Which of the crystals of two elements has the wanted maximum zone-centre phonon frequency without LO shift

Among 10 crystals of two elements, we looked for one with a maximum zone-centre phonon frequency without LO shift of 375.6 cm⁻¹, allowing 10.0 cm⁻¹, and evaluated the candidates one by one with GFN1-xTB in tblite. For each candidate the mean nearest-neighbour distance is already known from earlier calculations:

```
candidate,mean nearest-neighbour distance (Å)
SiGe (NiAs type),2.66
Ge3C (P-4m2),2.23
Si3Sn7 (R3m),2.63
GeC (P6_3mc),2.00
CuCl (zinc blende),2.38
GaAs (wurtzite),2.50
Ge15Pb (P3m1),2.52
Ge3C (P2_1/m),2.14
Si3Sn (P2_1/m),2.45
Ge4Sn (I-4m2),2.54
```

Earlier results for crystals of two elements show that those with a larger mean nearest-neighbour distance mostly have a lower maximum zone-centre phonon frequency without LO shift, which guides the choice among these candidates. For GaAs, the first candidate, the maximum zone-centre phonon frequency without LO shift is 216.4 cm⁻¹. The result is under the target, so the next choice was Ge3C (P-4m2), with its smaller mean nearest-neighbour distance of 2.23 Å. It gives 441.7 cm⁻¹. Joining the last two results by a straight line suggests a mean nearest-neighbour distance of roughly 2.31 Å. The closest remaining candidate is CuCl, at 2.38 Å, which yields 217.7 cm⁻¹. Taken together, the results so far and the rule guiding the search place the wanted crystal at a mean nearest-neighbour distance between 2.23 Å and 2.38 Å, but none of the remaining untried candidates falls in that range. The closest result was that of Ge3C (P-4m2), at 441.7 cm⁻¹, so the search ends here after three runs without a match.